Identification of a crystal with a given ionisation energy among films with (100) faces that contain sulfur

The question addressed was which of 15 films with (100) faces that contain sulfur attains an ionisation energy of 5.847 eV, within 0.080 eV. The ionisation energy was calculated successively for single candidates, using PBEsol with the unnamed plane-wave code. The table below gives the band gap of each candidate, as obtained in earlier calculations.

| candidate | crystal structure | film | band gap (eV) |
|---|---|---|---|
| Ag2SnSeS2(100) | Cmc2_1 | 18.3 Å | 0.523 |
| CsAg3S2(100) | C2/m | 14.6 Å | 0.460 |
| GaAg2BS4(100) | I-4 | 13.7 Å | 0.954 |
| ThSO(100) | P4/nmm | 3.9 Å | 3.250 |
| Zn3Hg3Se4S2(100) | – | 11 Å, S at the surface | 0.903 |
| Zr2SO3(100) | – | 10 Å, S at the surface | 1.307 |
| CuAsS(100) | Pnma | 5.6 Å | 0.347 |
| CdHg2Se2S(100) | Cmc2_1 | 6.4 Å | 1.466 |
| Cd3Hg2SeS4(100) | I-4m2 | 6.3 Å | 1.033 |
| InTlS2(100) | I4/mcm | 7.7 Å | 1.289 |
| ZrSO(100) | P4/nmm | 10.7 Å | 1.424 |
| Ag2S3(100) | Fdd2 | 12.0 Å | 0.914 |
| Sr2MgB2S6(100) | C2/m | 14.5 Å | 1.461 |
| Zn5Se2S3(100) | C2 | 13.0 Å | 1.384 |
| Ag2S(100) | P4_32_12 | 8.9 Å | 0.947 |

In earlier results for films with (100) faces that contain sulfur, candidates with a larger band gap mostly showed a higher ionisation energy as well. The search is directed accordingly.

A first calculation for Cd3Hg2SeS4(100) gave 5.434 eV. Since the last result was too low, a candidate with a larger band gap was taken. For ZrSO(100) (1.424 eV), 5.870 eV was obtained. The target of 5.847 eV is thus met within the tolerance, and the search is concluded after two runs.